The aim here is to identify, among 11 crystals that contain gallium, a crystal whose minimum direct gap equals 3.99 eV within 0.10 eV. Candidates are calculated one after another with PBE in CP2K. Prior to these calculations, all structures were relaxed with PBEsol. Each candidate is listed below with its mean atomic mass, which does not need to be calculated.

```
candidate           mean atomic mass (u)
AlGaInN3 (Imm2)                     42.3
Ga3In2P5 (R3m)                      59.4
GaBiO3 (Imma)                       65.3
Sc2GaN3 (P3m1)                      33.6
YGa5N6 (Cm)                         43.5
Al2Ga3InP6 (P-4m2)                  47.0
Ga2AsP (P3m1)                       61.3
Y2ScGaN4 (R3m)                      43.6
Sc3Ga2N5 (R-3m)                     34.4
Sc2AlGaO6 (R3)                      28.3
ScGaO3 (R32)                        32.5
```

Previous results for crystals that contain gallium indicate that the minimum direct gap is mostly smaller where the mean atomic mass is higher. This relation informs the selection.

For Ga2AsP, the first candidate, the calculation yields 0.87 eV. Since the value falls short of the target, the next candidate should have a lower mean atomic mass. The choice falls on Sc2AlGaO6 (28.3 u), which gives 4.55 eV. A straight line through the last two results places the target at a mean atomic mass of about 33.3 u. Of the remaining candidates, Sc2GaN3 comes closest, with 33.6 u, and gives 2.43 eV. A linear estimate from the last two results suggests a mean atomic mass of roughly 29.7 u. Among the candidates left, ScGaO3 (32.5 u) is nearest, and its calculation yields 3.95 eV. Accordingly, this is the crystal that was looked for, and no further candidates need be examined.